Among 8 crystals of two elements, I searched for a band gap of 1.7 eV within 0.2 eV, running LDA in ABINIT 10.8.3 for one candidate at a time. Before these calculations, all crystal structures were relaxed with PBE.

The table lists the candidates and their mean atomic mass, which is known in advance.

```
candidate  structure  mean atomic mass (u)
NbC        rock salt                  52.5
SiO2        P4_12_12                  20.0
TiO2        P4_2/mnm                  26.6
TiO2            Pnma                  26.6
TaAl            R-3m                 104.0
Si3N4          I-43d                  20.0
Ge3N4          I-43d                  39.1
SnC3           P-4m2                  38.7
```

For crystals of two elements, previous results show a trend: higher mean atomic mass, mostly smaller band gap. The choice of candidates follows it.

1. Starting with TaAl, the band gap comes out as 0.0 eV.
2. Too low. Moving to a lower mean atomic mass, I ran NbC (mean atomic mass 52.5 u) and got 0.0 eV.
3. Since the value is too low, a lower mean atomic mass is needed. TiO2 (P4_2/mnm), with 26.6 u, gives 1.8 eV.

That is close enough to 1.7 eV to be within the tolerance, so this crystal is the one sought.